To find out at which biaxial strain in the (110) plane the volume per atom of GeO2 (rutile) equals 9.195 Å³ to within 0.020 Å³, a series of PBEsol calculations was run in Quantum ESPRESSO 7.5. Only the settings -2.25, -1.5, -0.75 and 0 % were available for the runs.

The first run, at −2.25 %, gives 9.090 Å³. It is known that stretching a crystal usually gives it more volume. As the current value was too low, this pointed towards −1.5 %, and that run returned 9.206 Å³. This value is sufficiently close to the target, and so no further runs were needed.